We search for the biaxial strain in the (010) plane that brings the band gap of Ga2O3 (C2/m) to 2.021 eV, allowing 0.009 eV, using PBE in VASP 6.6.1. Runs are possible only at -0.5, 0, +0.5 and +1 %, so the answer is limited to these settings.

The first run, at +1 %, gives 1.843 eV.

Run one was made at the edge of the available settings. Its value was too low, which leaves settings on one side only. Setting 0 % comes next and gives 1.962 eV.

Drawing a straight line through the last two points gives about -0.50 %. The nearest setting we can use, -0.5 %, yields 2.019 eV.

With this, the target is met and the search is complete.

Table of runs to date, in the order performed:

```
strain (%)  band gap (eV)
1                   1.843
0                   1.962
-0.5                2.019
```